PET-OMAD-S calculations in UPET are run on 11 crystals of three elements, one at a time, until one shows a shear modulus of 17.0 GPa within 1.0 GPa. The mean nearest-neighbour distance of every candidate is known from earlier calculations and listed below.

| candidate | structure | mean nearest-neighbour distance (Å) |
|---|---|---|
| MgZn2Cu | P4/mmm | 2.6017 |
| MgZn2Se3 | I-4m2 | 2.4672 |
| TiCdAs2 | R3m | 2.4749 |
| GeSn2Pb5 | Pmm2 | 2.8251 |
| RbKTe | half-Heusler | 3.5837 |
| SrAgO2 | P4/mmm | 2.2317 |
| Si5Sn2Pb | Cmm2 | 2.4801 |
| LiSbTe2 | R-3m | 2.9893 |
| NiCuSn | I4/mmm | 2.5290 |
| WMoO5 | Cmmm | 1.8621 |
| Be2CdS3 | I-4m2 | 2.1810 |

In earlier results on crystals of three elements, the shear modulus was mostly lower for those with a larger mean nearest-neighbour distance. This trend guides the choice.

The search starts with RbKTe, which yields 6.2 GPa. Since the value falls short of the target, we pick GeSn2Pb5, with a smaller mean nearest-neighbour distance of 2.8251 Å. Its result is 11.4 GPa. By a linear estimate, the target corresponds to a mean nearest-neighbour distance of about 2.0081 Å. The next candidate is WMoO5, nearest at 1.8621 Å, which gives 55.6 GPa. Drawing a straight line through the last two points gives a mean nearest-neighbour distance of about 2.7031 Å for the target. MgZn2Cu, with 2.6017 Å, is the nearest remaining candidate and gives 31.1 GPa. No untried candidate has a mean nearest-neighbour distance between 2.6017 Å and 2.8251 Å, which is where the results and the search rule place the wanted crystal. The search therefore stops here. Of all results, the one for GeSn2Pb5 came closest, with 11.4 GPa.